Which of 11 crystals of three elements has a minimum direct gap of 5.5 eV (tolerance 0.1 eV)? Candidates are evaluated sequentially with PBE in GPAW 26.7.0. Crystal structures were relaxed beforehand with LDA.

Prior values of mean atomic mass for every candidate are given in the table below.

```
candidate         structure  mean atomic mass (u)
AlB5N6                   Cm                 13.76
Al6As5P                P3m1                 47.29
HfSiO4                 Cmmm                 45.10
CdPbTe2                P3m1                143.70
HfWO5                  I4mm                 63.19
YAlO3                   R-3                 32.78
Sc5InN6               P-3m1                 35.30
SiGe5N8                 I-4                 35.95
Mg5CdTe6                 C2                 83.29
CsPbBr3    cubic perovskite                115.96
ZrTiO4                I-4m2                 33.85
```

Among crystals of three elements, previous calculations indicate that those with a higher mean atomic mass mostly have a smaller minimum direct gap, which is used to select the next candidate.

The search starts with YAlO3: 4.9 eV. The last value lies below the target. Moving to a lower mean atomic mass, AlB5N6 (13.76 u) is calculated, and 5.5 eV is obtained. This crystal is therefore identified as the one sought, and no further candidates are examined.